**Finding the pressure that gives CaSn2PbO6 (P4/mmm) a target band gap**

We look for the pressure at which CaSn2PbO6 (P4/mmm) has a band gap of 3.8 eV, within 0.1 eV, and run r2SCAN calculations in VASP 6.6.1 to find it. The calculations start from structures already relaxed with PBEsol. A run is possible at 0, 5, 10, 15 and 20 GPa, and at no setting in between or beyond.

The first run, at 0 GPa, gives 2.4 eV.

The search opens at the extreme setting, and the result falls short of the target. Settings on one side are all that is left, and the next run, at 5 GPa, yields 2.8 eV.

We keep the direction and extend the step to 10 GPa, which returns 3.2 eV.

That step points the right way but falls short, so we go further, to 15 GPa, which yields 3.5 eV.

A straight line through the two latest runs hits the target at roughly 20.0 GPa. At 20 GPa, the nearest available setting, the result is 3.9 eV.

That matches the target of 3.8 eV within the tolerance, and the search ends after five runs.

This table collects the runs described so far and keeps their order of execution.

```
pressure (GPa)	band gap (eV)
0	2.4
5	2.8
10	3.2
15	3.5
20	3.9
```